For HfSnSe2S2 (C2), we search for the share of S replaced by Te that gives a lattice parameter c of 6.129 Å, within 0.020 Å. Each run uses r2SCAN in VASP 6.6.1. We can run the calculations only at 0, 25, 50, 75 and 100 %.

The first run, at 25 %, gives 6.018 Å. The value is too low. With only one run we cannot tell the direction, so a second run at 75 % follows and gives 6.265 Å. A straight line through the last two points meets the target at roughly 47 %. At 50 %, the nearest setting, we get 6.138 Å. The result falls within the tolerance, and we stop after three runs.